At which biaxial strain in the (100) plane does the mean nearest-neighbour distance of AlCo2Pt (Pmmm) reach 2.5226 Å, within 0.0030 Å? Calculations with MACE-MPA-0 in MACE 0.3.16 answer this. The available settings are limited to -1.6, -0.8, 0, +0.8 and +1.6 %.

Starting at 0 % gives a value of 2.4950 Å. It is known that stretching a crystal usually moves its atoms apart. The value so far being too low, +0.8 % was chosen next and gave 2.5124 Å. A linear estimate points to roughly +1.27 %, so the next run is at the nearest setting, +1.6 %. It gives 2.5297 Å. Between the adjacent settings +0.8 % and +1.6 %, the result passes the target of 2.5226 Å. Both values miss the tolerance. The best available is +1.6 %, giving 2.5297 Å. Interpolating linearly, the target would be reached at about +1.27 %.